# Finding a crystal with a chosen band gap among crystals that contain mercury

Here we search among 10 crystals that contain mercury for a band gap of 0.74 eV. A result within 0.03 eV counts as a match. We calculate the candidates one after another with revPBE+D3(BJ) in SIESTA 5.4.2.

We already know the mean atomic mass of every candidate. It is shown in the table below.

```
candidate          mean atomic mass (u)
Cd5HgTe3S3 (Pm)                  103.47
Cd5HgTeSe2S3 (Pm)                 95.36
Cd5HgTe2SeS3 (Pm)                 99.42
BeHg4Te4Se (R3m)                 140.07
MgHg4Te4Se (R3m)                 141.60
CdHg2Te3 (Imm2)                  149.40
Cd5HgSe3S3 (Pm)                   91.31
Ag2HgI4 (I-4)                    131.99
CdHg4Te4Se (R3m)                 150.41
ZnHg4Te4Se (R3m)                 145.71
```

Earlier calculations on crystals that contain mercury show a trend that guides our choice: crystals of this kind with a higher mean atomic mass mostly have a smaller band gap. To begin, we calculate ZnHg4Te4Se and obtain a band gap of 0.00 eV. Too low, so next comes Cd5HgTe3S3 with a lower mean atomic mass of 103.47 u, giving 0.48 eV. Since the value is too low, a crystal with a lower mean atomic mass is chosen next. This is Cd5HgTeSe2S3, with 95.36 u, and it gives 0.39 eV. The result for Cd5HgTeSe2S3 does not follow the rule of thumb and moves away from the target. So we should not rely on the mean atomic mass alone. The search continues. Since the value is too low, a crystal with a lower mean atomic mass is chosen next. This is Cd5HgSe3S3, with 91.31 u, and it gives 0.74 eV. This falls within the tolerance, so the search is complete after four runs, and this crystal is our answer.